Determination of the biaxial strain in the (110) plane that gives AlP (zinc blende) a prescribed volume per atom

This entry determines the biaxial strain in the (110) plane at which AlP (zinc blende) attains a volume per atom of 20.824 Å³, within a tolerance of 0.070 Å³. The calculations use PBE and were run in VASP. Only the settings -2.4, -1.2, 0, +1.2 and +2.4 % are accessible to calculation.

The initial run is made at +1.2 %. It gives 21.215 Å³.

The next run uses 0 % and gives 20.859 Å³. This setting was chosen because the value so far was too high, and stretching a crystal usually gives it more volume. This result agrees with the target of 20.824 Å³ within the tolerance, and the search ends after two runs.